**The biaxial strain in the (100) plane at which Si5Ge3C4 (Pm) reaches a target strain normal to the plane**

For Si5Ge3C4 (Pm), we search for the biaxial strain in the (100) plane at which the strain normal to the plane equals 2.1 % within 0.2 %. All runs use r2SCAN in GPAW. Only -2.4, -1.2, +1.2 and +2.4 % are available as settings for the runs.

We begin with -1.2 %. The result is 1.0 %.

The current result is too low. We use the fact that a crystal that is stretched in a plane usually gets thinner across it and choose -2.4 % as the next setting. This run gives 2.2 %.

The result meets the target 2.1 % within the tolerance, and we stop here after two runs.